Calculations with PBE in the unnamed code are used to find the pressure at which the density of LaAgO2 (P6_3/mmc) comes to 6.168 g/cm³, allowing a deviation of 0.050 g/cm³. Only the settings 0, 5, 10 and 20 GPa are accessible to calculation.

The search begins at 0 GPa, where the value obtained is 5.864 g/cm³.

The next run uses 10 GPa and gives 6.422 g/cm³. This setting was chosen because the value so far was too low, and pressure raises the density.

A linear estimate from the last two results places the target near 5.4 GPa. The run is therefore made at 5 GPa, the closest setting available, and yields 6.163 g/cm³.

This result agrees with the target of 6.168 g/cm³ within the tolerance, and the search ends after three runs.